**Finding the strain along [010] under uniaxial stress that gives SiGeN2O (Cc) a chosen volume per atom**

For SiGeN2O (Cc), we look for the strain along [010] under uniaxial stress that brings the volume per atom to 12.835 Å³, allowing a tolerance of 0.020 Å³. Each run is a PBEsol calculation in VASP. Keep in mind that runs are possible at -2, -1, 0, +1 and +2 % and at no other settings.

The first run, at 0 %, gives 12.887 Å³.
The result is too high. Physics helps with the next choice here: stretching a crystal usually gives it more volume. Following this, we move to −1 %, which gives 12.792 Å³.
At this point the search stops. The results for −1 % and 0 %, two adjacent settings, enclose the target of 12.835 Å³, but neither is within the tolerance, and no setting lies between them. Of the two, −1 % comes closest with 12.792 Å³. Interpolating linearly, one would expect the target near −0.5 %.